Calculations with PBEsol in GPAW were used to determine at which shear strain between [001] and [110] the mean nearest-neighbour distance of Ir (fcc) comes to 2.689 Å, within 0.003 Å. Runs are available at 0, +1.8, +3.6 and +5.4 % and at no other settings, which means the setting in question can only be one of these.

At +3.6 %, the first value obtained is 2.673 Å.

As the result is too low and the direction of change is not yet known, the next run is placed at +5.4 %, which yields 2.656 Å.

Drawing a straight line through the two most recent points puts the target at roughly +1.9 %, and the run at +1.8 %, the nearest available setting, yields 2.690 Å.

Since the value is within the tolerance, the search ends at this run, having used three runs in total.